At which share of S replaced by O does Li2S (antifluorite) have a mean nearest-neighbour distance of 2.0482 Å? A deviation of up to 0.0200 Å is accepted. The search uses PBEsol calculations run in ABINIT 10.8.3. The set of accessible settings is limited to 0, 25, 50, 75 and 100 %.

The first setting is 0 %. It yields 2.4487 Å.

Run 1 used the outermost setting. The value was above the target. Settings past this end do not exist. The search therefore continues inward with 50 %. This run gives 2.1721 Å.

The last two results define a straight line. It meets the target near 72 %. The next run is at 75 %, the nearest available setting, and gives 2.0907 Å.

The last change helped but fell short. The next setting, 100 %, lies further in the same direction. It gives 1.9819 Å.

Between 75 % and 100 % there is no further setting. Their results enclose the target of 2.0482 Å. Each result is outside the tolerance. The nearest is 75 %. It gives 2.0907 Å. The target would be reached at about 85 % on a straight line.